### Crystals of space group Pmm2 that contain tin: locating a target volume per atom

Among 10 crystals of space group Pmm2 that contain tin, the one sought has a volume per atom of 14.95 Å³, allowing 0.40 Å³. Its volume per atom is obtained candidate by candidate with MACE-MPA-0 in MACE 0.3.16. For every candidate the mean atomic mass is already available:

```
candidate	mean atomic mass (u)
In3Ni3Sn2	95
GeSnPb3C3	106
Ge2Sn2TeSeS2	82
GeSn3O8	46
AuSn2AsO6	61
NiCuAg4Sn2	99
ZrHf2SnO8	58
Co3Ag3Sn2	92
Sr2TiSnO6	44
Zn3Ni3Sn2	76
```

The choice is guided by earlier results for crystals of space group Pmm2 that contain tin: those with a higher mean atomic mass mostly have a larger volume per atom. AuSn2AsO6 comes first. Its volume per atom is 13.71 Å³. The value is below the target. A candidate with a higher mean atomic mass, Ge2Sn2TeSeS2 at 82 u, gives 26.36 Å³. With the result too high, Zn3Ni3Sn2 is chosen for its lower mean atomic mass of 76 u. It returns 14.93 Å³. The search ends here, since this crystal meets the target of 14.95 Å³.